We run the unnamed code with PBEsol at several values of the pressure until the density of BaZrO3 (cubic perovskite) lies within 0.10 g/cm³ of 8.57 g/cm³. The setup permits runs at -2, -1, 0, 3, 7, 15, 30, 50 and 100 GPa. No intermediate or further settings enter the calculation.

At 7 GPa, the first calculation yields 6.54 g/cm³.

So far the value is too low. We know that pressure raises the density. The next run therefore uses 100 GPa and returns 8.58 g/cm³.

The result meets the target of 8.57 g/cm³ within the tolerance, so the search stops here.

The runs bracket 8.57 g/cm³, and interpolation places it at approximately 99.54 GPa.